## Choosing from crystals of space group P3m1 that contain sulfur on the basis of density

The task is to find, among 14 crystals of space group P3m1 that contain sulfur, one with a density of 4.39 g/cm³ to within 0.10 g/cm³. Candidates are calculated one by one with PET-OMat-S in UPET. The known mean atomic masses of the candidates are as follows.

```
candidate    mean atomic mass (u)
Cd2TeS                       96.1
Be3Cd3TeS5                   54.3
Cd6Te3Se2S                  103.9
Hg4Te2SeS                   146.1
MgPbS2                       73.9
Zn4TeSeS2                    66.5
Mg2Hg4Te3S3                 110.8
Zn2Hg2SeS3                   88.4
HgPbSeS                     129.7
Hg6Se5S                     135.9
InAgSO                       67.7
Cd6Se5S                      91.8
Mg2Pb2SeS3                   79.8
Zn6Se5S                      68.3
```

In earlier results for crystals of space group P3m1 that contain sulfur, those with a higher mean atomic mass have mostly shown a higher density. The search makes use of this.

MgPbS2 is taken first. Its density is 4.25 g/cm³.

The value lies below the target, so Mg2Pb2SeS3, whose mean atomic mass of 79.8 u is higher, is calculated next, giving 4.43 g/cm³.

With the target of 4.39 g/cm³ met within the tolerance, the search ends here, after two runs, with this crystal.